Setting the band gap of Rb3SbBr6 (Fm-3m) by adjusting the pressure

Question: at which pressure does the band gap of Rb3SbBr6 (Fm-3m) reach 3.55 eV, within 0.01 eV? Calculations with HSE06@PBE in GPAW 26.7.0 answer it. Before these calculations, the crystal structures had been relaxed with r2SCAN. Settings are limited to 0, 1.5, 3 and 6 GPa.

First run at 0 GPa: 3.59 eV. Because the first run already sits at the end of the available range and its result is too high, the search continues on the one remaining side with 1.5 GPa, which yields 3.55 eV. The result is within tolerance, which ends the search after two runs.